**Finding a target effective electron mass among crystals of space group P4mm**

Starting from 10 crystals of space group P4mm, candidates were calculated one by one with PBEsol in the unnamed code to find one with an effective electron mass of 0.228 mₑ, within 0.010 mₑ.

The band gap of each candidate was known from earlier calculations and is listed below.

```
candidate   band gap (eV)
MgZrO3              2.270
Ba2ZrTiO6           2.415
ZrSn2Pb3O9          1.866
SrTiO3              1.853
KLaTaBiO6           1.554
Pb4TeSe2S           0.325
Th2PIO2             0.362
SrMg2AsP            1.537
SrCd2AsP            0.657
Th2BrN2Cl           2.322
```

For crystals of space group P4mm, earlier results indicated that the effective electron mass is mostly larger where the band gap is larger. This was used to pick candidates. The first candidate was ZrSn2Pb3O9, with an effective electron mass of 0.370 mₑ. Being too high, this pointed to a crystal with a smaller band gap. The choice was SrCd2AsP, with 0.657 eV, and it gave 0.234 mₑ. The search ended here, since this crystal was the one being looked for.